Target: a Fermi velocity of 7.13 ×10⁵ m/s, within 0.20 ×10⁵ m/s, among 9 crystals of space group R3m. Each candidate is calculated separately with HSE06 in VASP. Structures: relaxed with r2SCAN prior to the calculations reported here.

The mean atomic mass of each candidate is already known:

```
candidate,mean atomic mass (u)
ZrTiCN,41.28
TiMoCN,42.46
ZrPbPI,114.07
CaZrPI,72.29
BaZrPI,96.61
HfTiCN,63.09
TiTaCN,63.71
BSbAsP,59.62
TiWSiC,67.95
```

The selection uses a trend seen in earlier results for crystals of space group R3m: a higher mean atomic mass mostly comes with a lower Fermi velocity. The first candidate is BaZrPI. Its Fermi velocity comes out as 2.08 ×10⁵ m/s. The result is too low. TiWSiC, with a lower mean atomic mass of 67.95 u, follows and gives 4.71 ×10⁵ m/s. A straight line through the last two results puts the target at a mean atomic mass of about 41.58 u. Of the remaining candidates, ZrTiCN comes nearest (41.28 u). It gives 8.15 ×10⁵ m/s. The straight line through the two latest results reaches the target near a mean atomic mass of 49.19 u. The nearest candidate left is TiMoCN, at 42.46 u, which gives 6.99 ×10⁵ m/s. This is within the tolerance of the target, so this crystal is the one sought.